We look for the biaxial strain in the (0001) plane that gives Mg2SiGeO6 (R3) a band gap of 4.4 eV, within 0.1 eV. Each run is a PBEsol calculation in GPAW. Only the settings -2, -1, 0, +1 and +2 % can be used for the runs.

First we calculate at 0 %. This gives 4.7 eV. Too high. With only one run, the direction is unknown. So we try -2 % next and get 5.0 eV. A linear estimate from the last two runs gives about +2.0 %. The nearest setting available is +2 %. There we get 4.2 eV. From the last two runs, a straight line points to about +1.0 %. We use +1 %, the nearest available setting. The result is 4.4 eV. The result is within the tolerance. The search is done.